The biaxial strain in the (001) plane at which the in-plane stress of Li2GaRh (F-43m) reaches 1.11 GPa, within 0.20 GPa, is determined from calculations with PET-OMat-S in UPET. Only the settings -3, -1.5, +1.5 and +3 % could be sampled in the runs.

The initial run is performed at −3 % and gives −1.99 GPa. The last value was found to be too low. This points to the side of −1.5 %, because more stretching needs more tensile stress, and a value of −1.08 GPa was obtained with that setting. A straight line through the last two results reaches the target at about +2.1 %. The nearest available setting, +1.5 %, gives 1.23 GPa. This result meets the target within the tolerance. The search was accordingly concluded, three runs having been made in all.